The aim is to find the pressure at which CaF2 (fluorite) has a band gap of 9.749 eV, to within 0.030 eV. Each trial setting is calculated with HSE06 using VASP 6.6.1. The crystal structures used here had been relaxed beforehand with PBEsol. Runs are available at 0, 2, 4 and 8 GPa and at no other settings.

The search opens with a run at 0 GPa, which gives 9.488 eV. With the starting setting at the edge of what is available and its result below the target, the search can only proceed in one direction. It moves to 4 GPa, where the calculation returns 9.759 eV. With this result inside the tolerance, we stop after two runs.